### Finding a crystal with a chosen volume per atom among crystals that contain aluminium

Which of these 9 crystals that contain aluminium has a volume per atom of 25.8 Å³, within 0.6 Å³? The volume per atom is calculated for one candidate at a time with MS2 in VASP 6.6.1. Already known for all candidates is the mean atomic mass, listed below.

```
candidate  structure  mean atomic mass (u)
LaSc2AlO6         R3                    35
Sc2AlN3         Immm                    26
AlInAs2          R3m                    73
InAlN2           R3m                    42
AlBN2            R3m                    16
ZrAlCu2      Heusler                    61
GaAlSb2        P-4m2                    85
AlBP2            R3m                    25
AlBAs2           R3m                    47
```

In earlier results for crystals that contain aluminium, the volume per atom was mostly larger where the mean atomic mass was higher. This helps decide which candidate to try.

The search opens with ZrAlCu2, whose volume per atom is 14.7 Å³. The result is too low. We move to GaAlSb2, whose mean atomic mass is higher at 85 u, and get 28.9 Å³. Drawing a straight line through the last two results, the target should lie near a mean atomic mass of 80 u. The closest remaining candidate is AlInAs2 (73 u), which gave 25.5 Å³. This crystal meets the target, and we stop.